Biaxial strain in the (001) plane required for a target density in NbNO (I4_1md)

Calculations with AM05 in SIESTA determine the biaxial strain in the (001) plane at which the density of NbNO (I4_1md) comes to 5.223 g/cm³, within 0.006 g/cm³. Runs are available only at -1.5, 0, +1.5 and +3 %.

At 0 %, the first result is 5.190 g/cm³.
So far the value was too low. The next setting, −1.5 %, lies on the side indicated by the fact that stretching a crystal usually lowers its density. Its result was 5.224 g/cm³.
This is within the tolerance. The search ends after two runs.